For Zn2TeS (R3m), I look for the strain along [0001] under uniaxial stress at which the maximum zone-centre phonon frequency without LO shift comes to 278.31 cm⁻¹, within 0.90 cm⁻¹, using PBE in VASP. I can run the calculations at 0, +0.75, +1.5 and +2.25 % and at no other settings.

I start at 0 % and get 280.85 cm⁻¹. The first run was made at an extreme of the available settings, and the value obtained was too high. Only the settings on one side therefore remain, and +1.5 % is taken next. It gives 271.86 cm⁻¹.

Drawing a straight line through the last two results, I expect the target near +0.42 %. I run the nearest available setting, +0.75 %, and get 276.37 cm⁻¹. Although 278.31 cm⁻¹ falls between the results for the neighbouring settings 0 % and +0.75 %, neither of them comes within the tolerance, so the search ends without a match. Of the two, +0.75 % comes closest with 276.37 cm⁻¹, and interpolating linearly between them puts the target near +0.43 %.